The aim is to find the pressure that gives RbAgI2 (P-3m1) a maximum zone-centre phonon frequency without LO shift of 112.9 cm⁻¹, within 2.0 cm⁻¹. This is worked out with a series of calculations using PBEsol in VASP 6.6.1. The choice is limited to the settings that can actually be calculated, namely 0, 1, 2, 3 and 4 GPa.

A first calculation at 0 GPa yields 97.2 cm⁻¹. The opening run sat at one end of the range of settings, and its value was too low. With only one direction left to explore, we move to 1 GPa, which produces 106.0 cm⁻¹. A linear estimate from the last two runs points to about 1.8 GPa. The nearest setting we can use is 2 GPa, and it gives 113.8 cm⁻¹. That is close enough, and the search ends.